At which biaxial strain in the (010) plane does the band gap of MgSiO3 (P2_1/c) reach 4.565 eV, within 0.010 eV? Calculations with PBEsol in the unnamed plane-wave code are used to answer this question. Within this study, a crystal can be computed at -1.6, -0.8, 0, +0.8 and +1.6 % only.

A first calculation at 0 % yields 4.678 eV. The value exceeds the target. Since one point alone gives no direction, a further run follows at −0.8 %, yielding 4.737 eV. A straight line through the previous two results meets the target at approximately +1.53 %. Running at the nearest available setting, +1.6 %, gives 4.564 eV. This meets the target within the tolerance, and three runs were needed in all.